Question: at which biaxial strain in the (100) plane does the strain normal to the plane of Si2GeO6 (C222) reach 0.853 %, within 0.200 %? I answer it with SevenNet-0 calculations in SevenNet. My calculations are restricted to -2, -1, +1 and +2 %, so the answer has to come from those runs.

I start at +1 %, which gives −0.960 %. The value so far is too low. Since a crystal that is stretched in a plane usually gets thinner across it, I moved to −1 %, which gives 0.966 %.

Close enough to 0.853 %. I stop the search after two runs. By interpolation between runs, I put the exact crossing of 0.853 % at about −0.88 %.